Out of 15 crystals of space group P2/m, I looked for one with a maximum zone-centre phonon frequency without LO shift of 328 cm⁻¹, within 20 cm⁻¹. Each candidate was calculated in turn using PET-OMat-S in UPET 0.3.1. For each candidate, the known mean atomic mass is shown in the table below.

| candidate | mean atomic mass (u) |
|---|---|
| Fe2CoPd | 69.26 |
| Zr5HfN6 | 59.89 |
| Al3Ni2Ag | 51.03 |
| Cr7W | 68.48 |
| Li4ScNbN4 | 22.16 |
| NbWMo2 | 117.16 |
| ZrNb7N8 | 53.35 |
| TaMo7 | 106.57 |
| Cd3Ni4Ge3 | 78.99 |
| Co5Cu | 59.70 |
| Mg3Zn3N4 | 32.51 |
| HfNb7N8 | 58.81 |
| TiNb7N8 | 50.64 |
| HfVMo2 | 105.33 |
| Co4NiCu2Ru | 65.32 |

For crystals of space group P2/m, earlier results suggest that a higher mean atomic mass usually goes with a lower maximum zone-centre phonon frequency without LO shift. This trend helped to decide which candidate to try next.

1. The first candidate is Fe2CoPd, and its maximum zone-centre phonon frequency without LO shift comes out as 283 cm⁻¹.
2. As this is too low, a crystal with a lower mean atomic mass was needed, and Zr5HfN6, at 59.89 u, gives 495 cm⁻¹.
3. The last two results give a linear estimate of about 67.27 u for the mean atomic mass. Among those left, Cr7W comes nearest at 68.48 u, and its result is 330 cm⁻¹.

The result is within the tolerance of the target, which means this is the crystal being looked for. The search took three runs.